The aim is to identify, among 10 crystals of space group P-6m2 that contain silver, one with an elastic constant C12 of 41 GPa within 4 GPa, and to this end the candidates are calculated one at a time with PET-OMat-S in UPET 0.3.1.

As a starting point, the table below collects the formation energy of each candidate, as obtained in earlier calculations.

| candidate | formation energy (eV/atom) |
|---|---|
| CdNi2Ag2Ge | 0.0621 |
| Ni2Cu3Ag3 | 0.2727 |
| In2AgAuSn2 | 0.0001 |
| InAg9Sn2 | 0.0455 |
| LiLaAg | −0.1526 |
| NiAg3 | 0.1591 |
| Co6NiAg | 0.1759 |
| In2AgAuPd2 | −0.2636 |
| Al2NiAgSn2 | 0.0787 |
| Mg2In3Ag3 | −0.1010 |

Among crystals of space group P-6m2 that contain silver, a higher formation energy has mostly gone together with a higher elastic constant C12 in earlier results, which provides a guide for the search.

The first crystal calculated is LiLaAg, which gives 35 GPa.

Since this is too low, a crystal with a higher formation energy is taken next: Mg2In3Ag3, with a formation energy of −0.1010 eV/atom, which gives 40 GPa.

This is accordingly the crystal that the search set out to find.